### Adjusting share of Ti replaced by Hf to reach a target lattice parameter c in TiSi (Pnma)

For TiSi (Pnma), the share of Ti replaced by Hf is varied until the lattice parameter c comes to 4.9979 Å within 0.0040 Å, with each run calculated by PBEsol in VASP 6.6.1. Runs are possible only at the following settings: 0, 6.25, 12.5 and 25 %.

At 6.25 %, the first result is 4.9839 Å. The result lies below the target. To find out which way to move, a second run is made at 0 %, giving 4.9633 Å.

Using a straight line through the two latest results gives about 10.5 %, and the run at 12.5 %, the nearest setting, gives 5.0004 Å. This lies within the tolerance, so the search ends here.